This section asks what number of layers brings the ionisation energy of InS (R-3m) to 6.10 eV. A tolerance of 0.02 eV applies, and the calculations use LDA in VASP. The crystal structures were relaxed beforehand with HSE06+D3. No settings other than 1, 2, 3 and 4 layers can be run.

Starting at 1 layer, the calculation returns 6.48 eV. The opening run, at an outermost setting, returned a value above the target. All remaining candidates lie on one side of it. The search continues with 3 layers, which gives 6.16 eV. The last step went the right way but not far enough. The next run is at 4 layers, further on. It gives 6.09 eV. With this value the target is reached within the tolerance. The search is complete.